The target is a volume per atom of 15.52 Å³, with a tolerance of 0.90 Å³, and the candidates are 12 crystals with the cubic perovskite structure. Their volume per atom is calculated one by one with MACE-MPA-0 in MACE.

The known values of the mean atomic mass for the candidates are collected in the following table.

```
candidate  mean atomic mass (u)
LaLuO3                     72.4
KMgF3                      24.1
ZrCdO3                     50.3
NaSbO3                     38.5
KCdF3                      41.7
LaFeO3                     48.6
RbNbO3                     45.3
MgNbO3                     33.0
SrHfS3                     72.5
CsTlCl3                    88.7
CsCdI3                    125.2
CsCdBr3                    97.0
```

Earlier results for crystals with the cubic perovskite structure indicate that a higher mean atomic mass mostly goes together with a larger volume per atom. The choice of candidates was based on this.

1. The first candidate is CsCdI3, and its volume per atom comes out as 44.32 Å³.
2. This is too high, so a crystal with a lower mean atomic mass is tried next: LaFeO3, whose mean atomic mass is 48.6 u. It gives 12.35 Å³.
3. The last two results define a straight line that reaches the target at a mean atomic mass of about 56.2 u. Of the candidates not yet calculated, ZrCdO3 (50.3 u) is closest, and its result is 14.34 Å³.
4. As this is below the target, the next candidate is LaLuO3, whose mean atomic mass of 72.4 u is higher. Its calculation yields 15.06 Å³.

This crystal is therefore the one that was sought, found after four runs.